# A wanted maximum atomic spin moment among crystals of space group P4_122

The search is among 9 crystals of space group P4_122. The target is a maximum atomic spin moment of 3.7 μB, within 0.1 μB. Calculations are made singly, with PBE+U in VASP 6.6.1. Earlier work provides volume per atom for each candidate, as listed in the following table.

```
candidate,volume per atom (Å³)
LiCoMoO4,11.22
NbFeAgO4,13.25
LiVZnO4,10.51
Ni2SeO4,11.59
MgNbCoO4,11.63
NbMnAgO4,13.62
MnAgOsO4,13.07
NaMnWO4,13.12
NbNiCuO4,12.77
```

For crystals of space group P4_122, earlier results indicate that volume per atom and maximum atomic spin moment mostly rise together. The candidates are chosen with this in mind.

1. A first calculation is made for NbNiCuO4. It gives 1.8 μB.
2. Too low a value is found. Next comes NbMnAgO4, whose volume per atom is larger, at 13.62 Å³. The result is 4.6 μB.
3. The last two results are joined by a straight line. It meets the target near a volume per atom of 13.35 Å³. So NbFeAgO4 is taken, at 13.25 Å³, and gives 3.7 μB.

With this crystal, the search is complete after three runs.